The task is to find the biaxial strain in the (001) plane at which Cd2HgS3 (I-4m2) has a density of 5.790 g/cm³, within 0.006 g/cm³. Each trial is a PBEsol calculation in VASP 6.6.1. Only the settings -2, -1, 0, +1 and +2 % can be computed. Intermediate values are not available.

Starting at 0 %, the result is 5.765 g/cm³. Our value is too low at this stage. Since stretching a crystal usually lowers its density, the next setting to try is -2 %, and it gives 5.829 g/cm³. The straight line through the last pair of points crosses the target at about -0.8 %, so the next run is at -1 %, the nearest setting. It yields 5.794 g/cm³. That result is close enough to the target of 5.790 g/cm³, and the search ends after three runs.

Collecting the runs together in the order in which they were made gives the following table.

<table>
<tr><th>strain (%)</th><th>density (g/cm³)</th></tr>
<tr><td>0</td><td>5.765</td></tr>
<tr><td>-2</td><td>5.829</td></tr>
<tr><td>-1</td><td>5.794</td></tr>
</table>